Runs with PBEsol in VASP 6.6.1 are used to find the pressure at which ZrO2 (P2_1/c) reaches a volume per atom of 11.16 Å³. A deviation of up to 0.05 Å³ is accepted. Calculations are available only at 0, 3, 6 and 12 GPa.

The search starts at 0 GPa. The result is 11.65 Å³. A result that is too high calls for a change of setting. The change is chosen because pressure lowers the volume per atom. 3 GPa is taken next. It yields 11.42 Å³. A straight line through the last two runs reaches the target at about 6.4 GPa. The nearest available setting is 6 GPa. It gives 11.18 Å³. This is within the tolerance. The search ends here.